**Target strain normal to the plane of Cd2HgS3 (I-4m2): search over biaxial strain in the (001) plane**

Calculations with r2SCAN in VASP were used to determine the biaxial strain in the (001) plane at which the strain normal to the plane of Cd2HgS3 (I-4m2) reaches -3.177 %, within 0.300 %. No settings other than -2, -1, +1 and +2 % were considered in the calculations.

The first run, at -1 %, gives 1.502 %.

The next run used +2 %, which gave -3.143 %. This setting was chosen on the side indicated by physics, since a crystal that is stretched in a plane usually gets thinner across it and the preceding value was too high.

The target -3.177 % is thereby reached within the tolerance, and no further runs were made.